**Search over biaxial strain in the (0001) plane for a target minimum direct gap of Zn3Te2Se (P3m1)**

The target was a minimum direct gap of 0.656 eV, within 0.005 eV, for Zn3Te2Se (P3m1), to be reached by choosing the biaxial strain in the (0001) plane. The calculations were done with PBEsol in VASP. Runs were possible only at -2, -1, 0, +1 and +2 %.

The starting point was -2 %, where the value came out as 0.566 eV.

The value from the first run, made at the edge of the available settings, was too low. This left settings on one side only. 0 % came next and gave 0.635 eV.

A straight line through the last two runs reached the target at about +0.6 %. The nearest available setting was +1 %, which gave 0.657 eV.

That value was close enough to 0.656 eV, and the search stopped there, having taken three runs.